Which of 11 crystals that contain aluminium has a maximum zone-centre phonon frequency without LO shift of 347.33 cm⁻¹, within 10.00 cm⁻¹? The maximum zone-centre phonon frequency without LO shift is calculated with MACE-MPA-0 in MACE, one candidate at a time.

For every candidate, earlier calculations provide the volume per atom, listed below.

| candidate | structure | volume per atom (Å³) |
|---|---|---|
| Ti2NbAl3 | P-3m1 | 16.464 |
| Ta2AlGa | Cmmm | 16.649 |
| TiAlCo4 | F-43m | 12.149 |
| AlInCu2O4 | P2/m | 12.272 |
| AlGa2Sb3 | I-4m2 | 29.814 |
| Al2TeSe | Fmmm | 26.548 |
| Li2AlGaO4 | C2/m | 8.711 |
| Al2SbAs | Pmn2_1 | 26.307 |
| ScAl2Ga5O12 | R3 | 9.894 |
| TaAl6W | C2/m | 14.770 |
| Al5NiPt2Ru2 | P4mm | 13.670 |

Earlier results for crystals that contain aluminium show that those with a larger volume per atom mostly have a lower maximum zone-centre phonon frequency without LO shift, which helps guide the choice.

The first candidate is ScAl2Ga5O12, with a maximum zone-centre phonon frequency without LO shift of 683.99 cm⁻¹.

Too high, so the next pick has a larger volume per atom. That is Al2SbAs, at 26.307 Å³, and it comes out at 318.66 cm⁻¹.

That is too low, so a crystal with a smaller volume per atom is next: Ta2AlGa, whose volume per atom is 16.649 Å³. It gives 259.38 cm⁻¹.

Here the rule of thumb fails: Ta2AlGa lands further from the target. Volume per atom is clearly only part of the picture. The search continues. Since the value falls short, we turn to TiAlCo4, with a smaller volume per atom of 12.149 Å³. The result is 378.29 cm⁻¹.

A linear estimate from the last two results points to a volume per atom of about 13.321 Å³. The closest remaining candidate is Al5NiPt2Ru2 (13.670 Å³), which gives 351.67 cm⁻¹.

That matches 347.33 cm⁻¹ closely enough, so this crystal is the one.